## Search for the biaxial strain in its plane that gives Tl2ICl (single layer) the wanted minimum direct gap

The aim is to find the biaxial strain in its plane at which Tl2ICl (single layer) has a minimum direct gap of 2.62 eV (within 0.02 eV), using rSCAN calculations carried out with GPAW. Runs are restricted to 0, +1.5, +3 and +6 %.

The first run, at 0 %, gives 2.56 eV.
At the outermost setting the value already fell short of the target, which leaves settings on one side only. Of these, +3 % is run next, with a result of 2.72 eV.
The linear estimate based on the last two runs is about +1.1 %. Running at the nearest available setting, +1.5 %, yields 2.63 eV.
With this value inside the tolerance, the search is complete.